# Tuning the band gap of LaAgSO (P4/nmm) by thickness of a film with (100) faces

At what thickness of a film with (100) faces does the band gap of LaAgSO (P4/nmm) come to 1.36 eV, within 0.02 eV? Calculations with PBE in VASP will settle this. The calculations are limited to a fixed set of settings, namely 4.1, 8.2, 12.3 and 16.4 Å, and no values in between are available.

We begin at 16.4 Å and obtain 1.12 eV. The first run used a setting at one end of the available range, and its value came out too low. Only settings on one side remain, so the next run uses 12.3 Å. It gives 1.14 eV. We are closer, though not yet there. Continuing to 8.2 Å, we find 1.37 eV. That lies within the tolerance of the target, so the search ends here.